# The maximum zone-centre phonon frequency without LO shift of crystals of space group R3m and the search for a target value

A maximum zone-centre phonon frequency without LO shift of 126 cm⁻¹ is wanted, within 20 cm⁻¹. The candidates are 12 crystals of space group R3m. Each is calculated in turn, with MACE-MPA-0+D3(BJ) in MACE. The bulk modulus of each candidate is known from earlier calculations. The values are listed below.

| candidate | bulk modulus (GPa) |
|---|---|
| Ti2Pt2SiGe | 185.35 |
| BiSbTeSe2 | 37.11 |
| Al6GaSb7 | 60.74 |
| In2SeS | 26.78 |
| Si4SnC5 | 200.87 |
| In5Sb2AsP2 | 53.29 |
| ScInN2 | 128.46 |
| Y2ScInN4 | 173.26 |
| Sc2TeSe2 | 29.90 |
| AgBiSbI | 25.90 |
| Y2AlInN4 | 184.35 |
| Ga2AsP | 80.75 |

For crystals of space group R3m, earlier results indicate that bulk modulus and maximum zone-centre phonon frequency without LO shift mostly rise together. The candidates are chosen with this in mind. A first calculation is made for Sc2TeSe2. It gives 265 cm⁻¹. The value is too high. The next candidate, AgBiSbI, has a lower bulk modulus (25.90 GPa). For it, 127 cm⁻¹ is obtained. This crystal meets the requirement. The search is finished after two runs.